# The biaxial strain in the (111) plane required for a given minimum direct gap of AlSb (zinc blende)

The aim is to establish the biaxial strain in the (111) plane for which the minimum direct gap of AlSb (zinc blende) lies within 0.02 eV of 2.14 eV. To this end, runs at several settings were made with r2SCAN+D3(BJ) in GPAW. Structural relaxation preceded these calculations and was carried out with PBEsol. Calculations can be performed only at the following settings: -1.2, 0, +1.2 and +2.4 %.

The initial run is made at 0 %. It gives 2.08 eV. The result lies below the target. To establish which way to move, a second run is made at −1.2 %, yielding 2.14 eV. The result is thus close enough to the target, and the search is complete after two runs.